**Finding the biaxial strain in the (001) plane that gives Si2GeO6 (C2) a chosen density**

At which biaxial strain in the (001) plane does the density of Si2GeO6 (C2) reach 3.118 g/cm³, within 0.010 g/cm³? Calculations with PET-MAD-S 1.6 in UPET 0.3.1 answer this. Calculations are available only at -1.5, 0, +1.5 and +3 %.

A first run at 0 % yields 3.192 g/cm³. +3 % comes next and gives 3.047 g/cm³. It was chosen because the value so far is too high and stretching a crystal usually lowers its density. Through the last two results, a straight line meets the target at about +1.5 %, so the next run is at +1.5 %. It gives 3.118 g/cm³. The result is within the tolerance, and no further run is needed.